Picking one of the crystals that contain nitrogen by its band gap

Our goal is a crystal with a band gap of 3.47 eV, within 0.20 eV, among 15 crystals that contain nitrogen. With B3LYP in VASP, we calculate one candidate at a time until we find one. Before these calculations, all structures were relaxed with a different method, PBEsol. To guide the choice, the table below lists the mean atomic mass of each candidate, which is already known.

```
candidate,mean atomic mass (u)
InAlN2 (P3m1),42
In3P2N (P3m1),70
ScGaInN3 (Imm2),45
Al3InN4 (Cm),31
YInN2 (Cmmm),58
ScGaIn2N4 (P3m1),50
Sc2AlInN4 (Cm),36
YScInN3 (P3m1),48
GaIn3N4 (P-4m2),59
CaMg2N2 (P-3m1),23
ZnSiN2 (P3m1),30
GaN (wurtzite),42
NaNO3 (R-3c),17
BN (wurtzite),12
CuCNO (R3m),26
```

Among crystals that contain nitrogen, earlier results show that the band gap is mostly smaller when the mean atomic mass is higher, which gives us a sensible order in which to test the candidates.

As a first candidate we take Sc2AlInN4, which gives 2.91 eV. Since we are below the target, the next candidate should have a lower mean atomic mass. We choose ZnSiN2, whose mean atomic mass is 30 u, and get 2.50 eV. The rule of thumb fails for ZnSiN2, whose result lies further from the target than before. The mean atomic mass alone does not settle the matter, and we carry on. Since we are below the target, the next candidate should have a lower mean atomic mass. We choose NaNO3, whose mean atomic mass is 17 u, and get 5.28 eV. A straight line through the last two results puts the target at a mean atomic mass of about 25 u. Of the candidates left, CuCNO is closest, at 26 u. It gives 3.59 eV. This matches the target of 3.47 eV, so the search stops after four runs.